The maximum zone-centre phonon frequency without LO shift of crystals of space group P-4m2 that contain selenium: a search for a set value

We look for a maximum zone-centre phonon frequency without LO shift of 223.2 cm⁻¹, within 7.0 cm⁻¹, among 11 crystals of space group P-4m2 that contain selenium. Each candidate is calculated separately. The method is PBEsol, the program GPAW.

Each candidate's mean atomic mass is known in advance. It is listed below.

```json
[
  {"candidate": "Be4Te3Se", "mean atomic mass (u)": 62},
  {"candidate": "InCuSe2", "mean atomic mass (u)": 84},
  {"candidate": "CsKCdSe2", "mean atomic mass (u)": 88},
  {"candidate": "MgZnSe2", "mean atomic mass (u)": 62},
  {"candidate": "Mg2SeS", "mean atomic mass (u)": 40},
  {"candidate": "ZrHfSe4", "mean atomic mass (u)": 98},
  {"candidate": "Hg4Te3Se", "mean atomic mass (u)": 158},
  {"candidate": "KInSe2", "mean atomic mass (u)": 78},
  {"candidate": "Zn2SeS", "mean atomic mass (u)": 60},
  {"candidate": "HgCdSe2", "mean atomic mass (u)": 118},
  {"candidate": "Hg2TeSe", "mean atomic mass (u)": 152}
]
```

Among crystals of space group P-4m2 that contain selenium, a higher mean atomic mass mostly goes with a lower maximum zone-centre phonon frequency without LO shift. Earlier results show this. It guides our choice.

The search begins with CsKCdSe2, which gives 144.3 cm⁻¹. Too low. We need a lower mean atomic mass, so we take Be4Te3Se (62 u). It gives 557.0 cm⁻¹. The straight line through the last two results reaches the target at a mean atomic mass of about 83 u, and InCuSe2 (84 u) is closest among those left. It gives 208.0 cm⁻¹. Linear estimate puts the mean atomic mass at about 83 u, so KInSe2 (78 u) is next. It gives 218.4 cm⁻¹. The result is close enough to 223.2 cm⁻¹, and the search stops here.